## Search over pressure for a given mean nearest-neighbour distance in Al12CuRu (Amm2)

This section looks for the pressure at which the mean nearest-neighbour distance of Al12CuRu (Amm2) is 2.543 Å, within 0.004 Å. All runs use PBE in VASP 6.6.1. Calculations can be carried out only at the following settings: 0, 2.5, 5 and 10 GPa.

Starting at 0 GPa, the result is 2.581 Å. It is known that pressure usually brings the atoms closer together. With the current value too high, the search moves to 2.5 GPa, and the run returns 2.560 Å.

Next, a linear estimate through the last two runs gives about 4.5 GPa, so the run is made at 5 GPa, the nearest available. It gives 2.542 Å. Here the result falls within the tolerance, which concludes the search.